# Adjusting the band gap of GeO2 (rutile) by pressure

The aim is to find the pressure at which the band gap of GeO2 (rutile) reaches 1.625 eV, within 0.030 eV. This is determined by calculations with PBE+D3 in CP2K. The crystal structures used in these calculations had previously been relaxed with PBEsol. Calculations are available only at the following settings: 0, 4, 8 and 12 GPa.

Starting at 0 GPa, the value obtained is 1.422 eV.

At the extreme setting used first, the computed value is too low. The remaining settings lie on a single side, and 4 GPa is taken next. It gives 1.618 eV. This is sufficiently close to 1.625 eV, and the search concludes at this point.